To locate the biaxial strain in the (0001) plane that brings the minimum direct gap of Al2SeS (P3m1) to 3.408 eV (tolerance 0.010 eV), we carried out a series of GLLB-SC calculations with GPAW 26.7.0. These calculations were performed on structures relaxed earlier with r2SCAN+D3(BJ). Calculations are available only at the following settings: 0, +1.5, +3 and +4.5 %.

At 0 %, the calculation gives 3.442 eV. The first run used the extreme setting and returned a value that was too high. This left settings on a single side of it, of which +1.5 % was tried next. The result was 3.411 eV. This agrees with the target of 3.408 eV within the tolerance, and the search ends after two runs.